We searched for the biaxial strain in the (001) plane at which Co3Ir (Cmmm) had a density of 12.57 g/cm³, allowing a deviation of 0.05 g/cm³. All runs used SevenNet-l3i5 in SevenNet. We restricted ourselves to -3, -1.5, 0, +1.5 and +3 %, because no calculations could be carried out at any other setting.

As a starting point we chose 0 %. The result was 13.14 g/cm³.

At this point the value was too high. We knew that stretching a crystal usually lowers its density, so we chose +3 % as the next setting, on the side that this pointed to. It gave 12.57 g/cm³. The value lay within the tolerance, and the search was complete after two runs.